# Determination of the pressure at which VMoS4 (P-6m2) attains a specified lattice parameter a

This entry documents a search for the pressure at which VMoS4 (P-6m2) attains a lattice parameter a of 3.154 Å (tolerance 0.001 Å), using vdW-DF-cx in SIESTA. Calculations are available only at the following settings: 0, 0.5, 1, 1.5 and 2 GPa.

Starting at 0 GPa, the value obtained is 3.159 Å.

As pressure usually shortens the lattice parameters, and the value obtained so far was too high, the search continued with 0.5 GPa. The result was 3.154 Å.

This meets the target: at 0.5 GPa, the value is 3.154 Å.